This section identifies which of 11 crystals of space group P3m1 has a maximum atomic spin moment of 3.4 μB, within 0.1 μB. The maximum atomic spin moment is calculated for one candidate at a time with rVV10 in the unnamed code.

The table below lists the volume per atom of each candidate, taken from earlier calculations.

```
candidate   volume per atom (Å³)
Re2TeSe2S                  21.52
VGe2SbTe5                  29.21
VWSeS3                     18.96
PtReW2S8                   18.92
VGe2SbS5                   21.24
Mn2PCl                     20.96
VGe2AsS5                   20.06
VGe2BiS5                   21.74
VGe2PS5                    19.52
VGe2SbSe5                  24.10
Cd2FeBr5Cl                 27.21
```

For crystals of space group P3m1, previous results show a larger maximum atomic spin moment in most cases where the volume per atom is larger. This relation directs the search.

The first candidate is VGe2BiS5, with a maximum atomic spin moment of 1.8 μB. A result below the target calls for a crystal with a larger volume per atom. The next candidate, Cd2FeBr5Cl (27.21 Å³), gives 3.5 μB. The result matches the target of 3.4 μB within the tolerance, so this is the crystal that was looked for.